# Which of the crystals that contain antimony has the wanted mean nearest-neighbour distance?

MACE-MPA-0 calculations in MACE, done one candidate at a time, are used to find which of 13 crystals that contain antimony has a mean nearest-neighbour distance within 0.040 Å of 2.431 Å.

We already have the mean atomic mass for each crystal, as follows.

\begin{tabular}{lr}
\hline
candidate & mean atomic mass (u) \\
\hline
In5Au2Sb7 (R3m) & 130 \\
AlGaIn2Sb4 (R3m) & 102 \\
Sn2Sb2O7 (P2\_1/c) & 54 \\
AlGa2SbAs2 (P3m1) & 73 \\
GaIn3SbP3 (Amm2) & 79 \\
AgSbTeSe (P3m1) & 109 \\
K2TaSbO6 (Fm-3m) & 48 \\
Ge2BiSb3Te8 (Pm) & 124 \\
Co6PbSb (P4/mmm) & 85 \\
Zr12AlInCo2Sb2 (P-6) & 89 \\
Ta3SbS10 (P4mm) & 70 \\
Al3Sb2As (Cmcm) & 67 \\
B6Sb2P3N (P3m1) & 35 \\
\hline
\end{tabular}

We can use a trend from earlier results for crystals that contain antimony: those with a higher mean atomic mass mostly show a larger mean nearest-neighbour distance.

We start with K2TaSbO6, which gives 2.176 Å.

Since the result is below the target, the next candidate should have a higher mean atomic mass. We choose Ta3SbS10 (70 u), which gives 2.335 Å.

A linear estimate from the last two results places the target near a mean atomic mass of 83 u. The nearest remaining candidate is Co6PbSb (85 u), which yields 2.614 Å.

From a straight line through the two most recent results, the target corresponds to a mean atomic mass of about 75 u. The closest remaining crystal is AlGa2SbAs2 (73 u), with a result of 2.518 Å.

After four runs, we stop the search without having found the crystal we were looking for. The rule we followed, together with the values obtained so far, places the wanted mean atomic mass between 70 u and 73 u. No candidate left on the list lies in that interval. The nearest value we obtained was 2.518 Å, for AlGa2SbAs2.